The question is at which share of Cd replaced by Hg the lattice parameter c of CdS (wurtzite) reaches 6.746 Å, within 0.001 Å. I answered it with Stillinger-Weber calculations in LAMMPS. Only 0, 33.3, 50, 83.3 and 100 % are available as settings for the runs.

At 50 %, the first calculation gives 6.751 Å. Too high, and one result says nothing about the direction. The next run, at 83.3 %, gives 6.760 Å. A linear estimate from the last two points puts the target near 31 %. The closest setting that can be run is 33.3 %, and it gives 6.746 Å. This is close enough to 6.746 Å, and the search ends after three runs.